The aim here is to find the biaxial strain in the (001) plane at which Al2Ru (Fddd) has a strain normal to the plane of 0.45 %, within 0.10 %. The calculations use optB86b-vdW in VASP. We only have calculations at -2, -1, +1 and +2 %, so those are the settings to choose from.

Starting at -2 %, we get 1.06 %. The value so far is too high. Since a crystal that is stretched in a plane usually gets thinner across it, the next setting to try is +1 %, which gives -0.51 %.

The last two points, joined by a straight line, hit the target at about -0.8 %. At -1 %, the nearest setting on offer, the result is 0.51 %. That is within the tolerance, so the search stops here.